The aim is to find, among 11 sheets that contain bismuth, one with a band gap of 0.801 eV, within 0.030 eV. Candidates are calculated one at a time with LDA in GPAW. The table below lists the mean nearest-neighbour distance of each candidate, taken from earlier calculations.

| candidate | form | mean nearest-neighbour distance (Å) |
|---|---|---|
| BiAsTeSe2 | turned 180°, Te over Se | 2.7977 |
| Bi2TeSeS | single layer | 2.8995 |
| Bi3SbTe6 | single layer | 3.0140 |
| GeBi2Te2S2 | single layer | 2.7965 |
| BiSb3Te6 | single layer | 2.9804 |
| GeBiSbSe4 | single layer | 2.7570 |
| InBiSe3 | single layer | 2.7387 |
| GaSnBiTe4 | single layer | 2.9396 |
| Bi2TeSe2 | 2 layers | 2.9111 |
| SnBiSbS4 | single layer | 2.7319 |
| InBiTe2S | single layer | 2.8304 |

The choice is guided by earlier results for sheets that contain bismuth: those with a larger mean nearest-neighbour distance mostly have a larger band gap.

The search begins with BiAsTeSe2, which gives 0.364 eV.

Since the result is too low, GaSnBiTe4 is chosen for its larger mean nearest-neighbour distance (2.9396 Å). It gives 0.000 eV.

With GaSnBiTe4, the result moved away from the target, against expectation from mean nearest-neighbour distance. Other factors play a part, and the search goes on. Bi3SbTe6 follows, as its mean nearest-neighbour distance of 3.0140 Å is larger and the last result was too low. The result is 0.819 eV.

With the target of 0.801 eV met within the tolerance, this crystal is the one that was looked for.